Using r2SCAN in the unnamed plane-wave code, we searched for the biaxial strain in the (0001) plane at which GaN (wurtzite) has an effective hole mass of 0.459 mₑ, within 0.008 mₑ. Only -2, -1, 0, +1 and +2 % are available as settings for the runs.

A first calculation at +1 % yields 0.427 mₑ. Since the result is too low, we tried −1 % to see the trend. It gives 0.473 mₑ.

A straight line through the last two runs points to about −0.4 %. The run at 0 %, the nearest setting, gives 0.434 mₑ. The target of 0.459 mₑ lies between the results for −1 % and 0 %. These settings are neighbours. Neither result is within the tolerance, so the search ends without a match. The closest result, 0.473 mₑ, came from −1 %. Interpolating linearly between the two gives about −0.6 %.